**Finding a suitable effective hole mass among crystals that contain sulfur**

This example shows how to search 10 crystals that contain sulfur for an effective hole mass of 0.27 mₑ, to within 0.05 mₑ, by calculating the effective hole mass of one candidate at a time with PBE+D3(BJ) in Quantum ESPRESSO.

Here is the band gap of each candidate, as found in earlier calculations.

\begin{tabular}{lrr}
\hline
candidate & structure & band gap (eV) \\
\hline
SiS2 & Ibam & 2.6 \\
Bi2SeSCl2 & Pmc2\_1 & 1.7 \\
AlGaSeS & P3m1 & 1.2 \\
Cd2SbPS6 & Cm & 1.3 \\
CuH4C5SN3 & P2\_1 & 1.3 \\
GaIn3Se2S2 & P3m1 & 0.5 \\
Bi4Se3SCl4 & Pm & 1.7 \\
Zn2SO4 & P2/c & 2.5 \\
Al8Te3Se3S2 & Pm & 0.9 \\
In4Se3S & P-6m2 & 0.3 \\
\hline
\end{tabular}

We can use earlier results for crystals that contain sulfur here: those with a larger band gap mostly have a larger effective hole mass, so this guides the choice.

We begin with SiS2, which gives an effective hole mass of 1.51 mₑ.

Since the value is too high, we look for a smaller band gap. Cd2SbPS6 has 1.3 eV, and its result is 0.77 mₑ.

If we draw a straight line through the last two results, the target falls at a band gap of roughly 0.4 eV. The closest remaining candidate is GaIn3Se2S2 (0.5 eV), which gives 0.29 mₑ.

That falls within the tolerance, so the search among the crystals is complete.